The strain along [0001] under uniaxial stress at which the mean nearest-neighbour distance of AlIn6As3P4 (R3m) reaches 2.519 Å, within 0.001 Å, was sought by calculations at the LDA level with SIESTA. Calculations can be performed only at the following settings: -0.5, 0, +0.5 and +1 %.

A first calculation was made at +1 %, yielding 2.528 Å. A value that is too high has been obtained up to this point. Since stretching a crystal usually moves its atoms apart, the setting +0.5 % is selected next, and the result is 2.525 Å. A linear estimate from the two most recent runs gives about −0.50 %. Since −0.5 % is the nearest available setting, it was used. The result was 2.519 Å. The tolerance is met, and the search is concluded with three runs in total.